# Identification of a crystal with a specified surface energy among films that contain scandium

One of 15 films that contain scandium with a surface energy of 1.33 J/m², within a tolerance of 0.09 J/m², is sought. The candidates are calculated in turn with PET-OMAD-S, using UPET.

The mean nearest-neighbour distance of each candidate is known from earlier calculations and is listed in the table below.

```
candidate        crystal structure    film  mean nearest-neighbour distance (Å)
ScAlGaN3(010)                 C2/c  13.9 Å                               2.0408
YSc2N3(10-10)                P-3m1   5.6 Å                               2.0232
Sc3Ga2N5(110)               I4/mmm   4.4 Å                               2.0925
ScN(001)                 rock salt   8.9 Å                               2.1724
ScSb(001)                rock salt   8.8 Å                               2.8502
ScAuGe(100)                 P4/nmm   9.5 Å                               2.6755
ScAgS2(11-20)                  R3m   5.5 Å                               2.4222
Sc2SeS2(100)                 I-4m2   5.7 Å                               2.4251
ScVB2(100)                  Pmn2_1   7.6 Å                               1.9978
Y2ScGaN4(11-20)                R3m   4.9 Å                               2.1062
ScTiCN(11-20)                  R3m   6.2 Å                               1.9909
Sc2Al2InN5(110)               C2/m   8.8 Å                               1.9770
LiScTe4(001)                P2_1/c   3.5 Å                               2.6523
ScInN2(11-20)                 P3m1   7.1 Å                               2.0507
Sc2GaN3(110)                I4/mmm   4.4 Å                               2.1043
```

For films that contain scandium, a larger mean nearest-neighbour distance has mostly been found to go with a lower surface energy in earlier results, and the choice of the next candidate is guided accordingly.

1. A value of 2.29 J/m² results for Sc2Al2InN5(110), the first candidate.
2. The value is too high. The next candidate is therefore ScAgS2(11-20), whose mean nearest-neighbour distance is larger, at 2.4222 Å, and for which 0.65 J/m² is obtained.
3. A linear estimate from the last two results puts the target at a mean nearest-neighbour distance of about 2.2376 Å. The closest remaining candidate is ScN(001) (2.1724 Å), for which 1.36 J/m² is obtained.

The result lies within the tolerance of the target, so this is the crystal that was looked for, and the search is concluded after three runs.